The biaxial strain in the (010) plane at which Sc2InBN4 (Cm) reaches a target minimum direct gap

This section records a search for the biaxial strain in the (010) plane that brings the minimum direct gap of Sc2InBN4 (Cm) to 1.77 eV, with a tolerance of 0.01 eV. All runs use r2SCANh in the unnamed code. The structures used had previously been relaxed with PBEsol. Calculations are available only at the following settings: -1.5, -0.75, 0, +0.75 and +1.5 %.

The first setting tried is 0 %, and the value there is 1.84 eV. Too high so far. To find out which way to move, a second run is made at −0.75 %, and it yields 1.90 eV.

A linear estimate from the last two runs puts the target at about +0.88 %. The closest setting available is +0.75 %, and it gives 1.77 eV. This is within the tolerance, and the search ends after three runs.

The following table gives each of these runs in turn, in the order in which they were carried out.

```
strain (%)  minimum direct gap (eV)
0                              1.84
−0.75                          1.90
0.75                           1.77
```